We look for the biaxial strain in the (001) plane that brings the density of GaFe2P (P2_1) to 7.74 g/cm³, with a tolerance of 0.02 g/cm³, using PBEsol calculations in VASP. Calculations are possible at 0, +1.5, +3 and +4.5 %, but not at any setting in between.

A first run at +4.5 % yields 7.36 g/cm³.
Our value is too low. It is known that stretching a crystal usually lowers its density, so the search continues with +3 %. This gives 7.49 g/cm³.
From a straight line through the two most recent points, the target lies near +0.1 %. At 0 %, the nearest available setting, the result is 7.75 g/cm³.
This result is close enough to the target, so no further runs are needed.

The following table gathers the runs described above, listed in the order they were done.

| strain (%) | density (g/cm³) |
|---|---|
| 4.5 | 7.36 |
| 3 | 7.49 |
| 0 | 7.75 |